Calculations with PBE in Quantum ESPRESSO 7.5 are used, one candidate at a time, to find which of 14 crystals that contain sodium has a density of 4.084 g/cm³ to within 0.200 g/cm³.

Already known for all candidates, the mean atomic mass is collected in the table below.

```
candidate       structure  mean atomic mass (u)
NaBiS2             P4/mmm                  74.0
NaScTeS              P2/m                  56.9
NaLiTaNbSe6            R3                  77.8
NaLaTi2O6           I-42m                  35.4
NaLiSO               P3m1                  19.5
Na3LiH4             Pm-3m                  10.0
NaLi2Bi3S6           C2/m                  71.3
NaBiSe2             Fd-3m                  97.5
Na2MoO4            spinel                  29.4
Na5ICl4            P4/mmm                  38.4
NaAu2         cubic Laves                 139.0
KNaO         half-Heusler                  26.0
NaScTeS            P2_1/m                  56.9
NaS                 P-62m                  27.5
```

Within crystals that contain sodium, earlier results show that the density is mostly higher where the mean atomic mass is higher. This tendency guides the selection.

Starting with NaBiS2, the calculation gives 5.247 g/cm³. The result is too high, so the next candidate should have a lower mean atomic mass: NaScTeS (P2/m), at 56.9 u, which gives 4.094 g/cm³. Here the tolerance is met, and this crystal is the one that was looked for.